## Screening crystals that contain aluminium for a wanted transverse speed of sound

We are looking among 13 crystals that contain aluminium for one with a transverse speed of sound of 3.87 km/s, to within 0.20 km/s. Each candidate is calculated separately with PET-OMAD-S in UPET 0.3.1.

The table below lists the mean nearest-neighbour distance of each candidate, taken from earlier calculations.

```
candidate,mean nearest-neighbour distance (Å)
AlGaSbN (Pmm2),2.1359
AlNi (Pmmn),2.4597
AlN (rock salt),2.0235
AlCo (CsCl type),2.4440
AlBN2 (R3m),1.6424
Al2Ga2SbAs3 (Pmm2),2.4828
Al4SbAs3 (I-42m),2.4859
AlIn3N4 (Pm),2.0224
Al2SbAs (P-4m2),2.5318
YScAl2N4 (R-3m),2.1612
Ta2Al5Pt (P4/mmm),2.7129
La3YAl8 (P-4m2),2.9483
Al4AsP3 (P-4m2),2.3837
```

Earlier results tell us that for crystals that contain aluminium, the transverse speed of sound is mostly lower when the mean nearest-neighbour distance is larger. That guides the choice here.

1. First up is La3YAl8, with a result of 2.80 km/s.
2. To bring the value up we choose a smaller mean nearest-neighbour distance: Al2SbAs has 2.5318 Å and gives 2.85 km/s.
3. Since we fell short, we look for a smaller mean nearest-neighbour distance. Al4AsP3, at 2.3837 Å, gives 3.87 km/s.

That meets the target of 3.87 km/s within the tolerance, and the search stops here.